This section finds the strain along [010] under uniaxial stress that gives Mg3Zn2S5 (Immm) a volume per atom of 16.661 Å³, within 0.010 Å³. All runs used PBEsol as implemented in VASP 6.6.1. Only -3, -2, -1 and 0 % are available as settings for the runs.

A first calculation at 0 % yields 16.753 Å³.

It is known that stretching a crystal usually gives it more volume. The result so far was too high, so the next setting was -1 %. This gave 16.667 Å³.

The result is close enough to 16.661 Å³, so no further runs were needed.